Candidates from crystals of space group Pmma for a given Debye temperature

Target: a Debye temperature of 472.21 K, within 10.00 K, for one of 10 crystals of space group Pmma. Calculations are done one at a time with PET-OMat-S in UPET.

From previous calculations, the volume per atom of each candidate is listed below.

| candidate | volume per atom (Å³) |
|---|---|
| NbPdSi2 | 15.30 |
| FeCoB2 | 7.86 |
| RhW | 14.93 |
| ZrHfTiAlN | 16.16 |
| RuWO5 | 11.82 |
| NbVW2Si4Ge4 | 14.65 |
| TiCo4W | 12.10 |
| FeCoNi2 | 10.98 |
| AgHgSCl | 27.24 |
| Ni3AuSn4 | 18.92 |

Earlier results for crystals of space group Pmma show that those with a larger volume per atom mostly have a lower Debye temperature. This guides the choice.

The first calculation, for ZrHfTiAlN, gives 443.14 K. To bring the value up, RhW is chosen (volume per atom 14.93 Å³, smaller). Result: 390.58 K. The rule of thumb fails for RhW: its result lies further off. The volume per atom is only a rough guide. To bring the value up, TiCo4W is chosen (volume per atom 12.10 Å³, smaller). Result: 475.50 K. It meets the target of 472.21 K. This is the crystal sought.